Which of these 15 crystals of space group P-43m has a Debye temperature of 356.95 K, within 9.00 K? We find out by calculating one candidate after another with PBEsol in GPAW.

The table lists the mean nearest-neighbour distance of every candidate, taken from earlier calculations.

| candidate | mean nearest-neighbour distance (Å) |
|---|---|
| Ge7Sn | 2.497 |
| Li4Zn4As3P | 2.505 |
| Mg3CdO4 | 2.012 |
| Li3NbS4 | 2.360 |
| Al3GaSb4 | 2.657 |
| Si3SnC4 | 1.940 |
| Cd3HgS4 | 2.523 |
| Hf4Ni4Ge3Sn | 2.524 |
| ZrTi3Ni4Sn4 | 2.552 |
| Ga3InSb4 | 2.677 |
| Hf4Ni4GeSn3 | 2.574 |
| Si5Sn3 | 2.468 |
| Mg3Ag2Te4 | 2.788 |
| Be3HgS4 | 2.189 |
| Li4Ga4SiGe3 | 2.566 |

In earlier results for crystals of space group P-43m, mean nearest-neighbour distance and Debye temperature mostly move in opposite directions: a larger mean nearest-neighbour distance, a lower Debye temperature. That tells us where to look. First candidate: Al3GaSb4. Its Debye temperature comes out at 274.83 K. Too low. So next a crystal with a smaller mean nearest-neighbour distance: Hf4Ni4Ge3Sn, whose mean nearest-neighbour distance is 2.524 Å. It gives 373.39 K. A straight line through the last two results puts the target at a mean nearest-neighbour distance of about 2.546 Å. Of the candidates left, ZrTi3Ni4Sn4 comes nearest, at 2.552 Å, and gives 406.20 K. That is further off, although the mean nearest-neighbour distance of ZrTi3Ni4Sn4 pointed the other way. So the mean nearest-neighbour distance is only a guide. The search continues. Since that is too high, we pick a crystal with a larger mean nearest-neighbour distance, namely Hf4Ni4GeSn3 at 2.574 Å. It gives 359.02 K. That fits, so the search stops with this crystal after four runs.